To identify which of 10 crystals of space group Imm2 had a shear modulus of 22.0 GPa within 5.0 GPa, the candidates were calculated individually with PET-MAD-S 1.6 in UPET. Previously calculated values of the mean nearest-neighbour distance for the candidates were as follows.

| candidate | mean nearest-neighbour distance (Å) |
|---|---|
| TiTaS2 | 2.4873 |
| GaIn2P3 | 2.4281 |
| Zr3Hf2SiCN3 | 2.2998 |
| GeSnC14 | 1.6049 |
| Al3In2As3P2 | 2.4621 |
| Zn3Cd2Te4Se | 2.6594 |
| Al3P2N | 2.0721 |
| Zr3HfNbC3N2 | 2.2692 |
| GePb5C4 | 2.3584 |
| Hf2Ta2NbC5 | 2.2425 |

For crystals of space group Imm2, previous results indicated that the mean nearest-neighbour distance and the shear modulus mostly moved in opposite directions, those with a larger mean nearest-neighbour distance having a lower shear modulus. This informed the selection.

Starting with Hf2Ta2NbC5, the calculation gave 158.3 GPa. As the value exceeded the target, the next candidate was Zn3Cd2Te4Se, whose mean nearest-neighbour distance was larger at 2.6594 Å. The result was 19.8 GPa. This crystal matched the target of 22.0 GPa, and the search ended after two runs.